The task is to find the strain along [001] under uniaxial stress at which Al2O3 (C2/m) has a uniaxial stress of -2.6 GPa, allowing a deviation of 0.6 GPa. To do so, we perform calculations with PBEsol in VASP. Only the settings -2, -1, +1 and +2 % are available for the calculations.

To begin with, we try -2 %, and the result is -5.8 GPa.

The value so far is too low. We know that more stretching needs more tensile stress, so the next setting to try is +1 %. It gives 2.7 GPa.

A straight line through the last two results reaches the target at about -0.9 %. The nearest available setting is -1 %, which gives -2.9 GPa.

The result meets the target of -2.6 GPa within the tolerance, and no further runs are needed.